The task is to find which of 10 crystals of space group I-42m has an elastic constant C12 of 45.95 GPa, within 1.00 GPa. The elastic constant C12 is calculated for one candidate at a time, with PET-OMAD-S in UPET.

Earlier calculations provide the mean nearest-neighbour distance for each of the candidates, which we collect in the table below.

```
candidate,mean nearest-neighbour distance (Å)
ZnCu2GeS4,2.2660
In4SbP3,2.5799
AlAgHg2Se4,2.4955
Hf3SnS8,2.4765
Na2CdSnTe4,2.9550
Al2CuAgS4,2.2997
ZnCu2GeSe4,2.3855
Ga4Bi2SbP,2.5092
ZnCu2GeTe4,2.5641
Ga4SbAs3,2.4778
```

Earlier results for crystals of space group I-42m show that those with a larger mean nearest-neighbour distance mostly have a lower elastic constant C12, and we use this to guide the choice of the next candidate.

Beginning with Hf3SnS8, we find an elastic constant C12 of 90.67 GPa. The result is too high, so we pick Na2CdSnTe4, which has a larger mean nearest-neighbour distance of 2.9550 Å. Its calculation gives 22.63 GPa. Since the result is below the target, we turn to a crystal with a smaller mean nearest-neighbour distance, namely In4SbP3 (2.5799 Å). It gives 45.94 GPa. The search is thus finished after three runs, since this crystal is the one we set out to find.